Calculations with LDA in SIESTA 5.4.2 are used to find, among 12 crystals that contain nickel, one whose volume per atom equals 10.041 Å³ within 0.200 Å³. One candidate is calculated at a time.

The mean atomic mass, known for all candidates, is given in the table below.

| candidate | structure | mean atomic mass (u) |
|---|---|---|
| NiPdSiGe | P2_1 | 66.46 |
| NiSi2 | fluorite | 38.29 |
| Ni2Pt2SiGe3 | Pm | 94.19 |
| LiNi2Si | Heusler | 38.10 |
| Ni2Pd4Ge3 | Amm2 | 84.55 |
| CoNi2Pd | R3m | 70.68 |
| NiAs2 | Pnnm | 69.51 |
| NiRu3 | Pmm2 | 90.48 |
| NiCu3 | Cu3Au type | 62.33 |
| Zn6Ni5Au | Pmmm | 73.56 |
| Ni3Ag3Sn2 | Pm | 92.14 |
| Ni3RuSi3Ge | Pm | 54.25 |

The search draws on a tendency seen in earlier results for crystals that contain nickel, where those with a higher mean atomic mass mostly also have a larger volume per atom.

1. Calculated first, Ni3Ag3Sn2 has a volume per atom of 14.936 Å³.
2. To bring the result down, a crystal with a lower mean atomic mass is chosen, namely NiSi2 at 38.29 u, and it yields 12.851 Å³.
3. The value is above the target. Next comes a crystal with a lower mean atomic mass: LiNi2Si, at 38.10 u. Its result is 9.979 Å³.

As the result falls within the tolerance, this crystal is the one the search was for.